This search varies the biaxial strain in the (001) plane for Ni2Pt2Si3Ge (P4mm) until its mean nearest-neighbour distance comes within 0.0020 Å of 2.3388 Å. Each run uses PET-OMat-S in UPET 0.3.1. Runs are possible only at -2, -1, 0, +1 and +2 %.

The first try uses 0 % and yields 2.3483 Å. This exceeds the target, but one result cannot say which way to move. A second run at -1 % gives 2.3556 Å. The last two runs, joined by a straight line, point to about +1.3 %. The next run, at +1 %, the nearest available setting, gives 2.3377 Å. This lies within the tolerance, so the search ends after three runs.